A shear modulus of 65.92 GPa, within 4.00 GPa, is the target. The 10 candidates are crystals of space group P4/mmm, and each is calculated individually with SevenNet-l3i5 in SevenNet 0.13.0.

The formation energy of each candidate is known from earlier calculations. The following table lists these values.

```
candidate  formation energy (eV/atom)
VCd2Ge                           0.23
Mn2CoPt                         −0.22
Fe3Pt2                          −0.22
Al6CuW                          −0.09
GePbSeS                         −0.29
SnPbTe2                         −0.35
TaPbNO2                         −1.55
CoPtSi4                         −0.50
Hf2CN                           −1.46
YScN2                           −1.75
```

The choice of candidates rests on earlier results for crystals of space group P4/mmm. In these, the shear modulus is mostly lower where the formation energy is higher.

YScN2 is calculated first. The result is 116.57 GPa.

The result is above the target. The next candidate, Hf2CN, has a higher formation energy of −1.46 eV/atom and gives 152.68 GPa.

The result for Hf2CN runs against the expected trend. Thus the formation energy is not the only factor. Since the result lies above the target, a crystal with a higher formation energy is taken next: Mn2CoPt, at −0.22 eV/atom, which gives 65.59 GPa.

This value is within the tolerance. The search thus ends after three runs with this crystal.